### Determination of the shear strain between [100] and [010] at which Ti2CN (Cmmm) attains a specified mean nearest-neighbour distance

The aim is a mean nearest-neighbour distance of 2.1121 Å (tolerance 0.0020 Å) for Ti2CN (Cmmm), to be reached by adjusting the shear strain between [100] and [010]. All runs are carried out with VASP at the PBE level. Runs are limited to the following settings: 0, +1.5, +3 and +4.5 %.

A first calculation is made at +1.5 %, with the result 2.1254 Å. This is too high. Since one run does not show which direction to take, a second run is made at +4.5 %, giving 2.0965 Å. The last two runs, joined by a straight line, put the target at roughly +2.9 %. The run is made at +3 %, the nearest available setting, and gives 2.1119 Å. Agreement with the target within the tolerance is reached, and the search is closed, three runs having been made.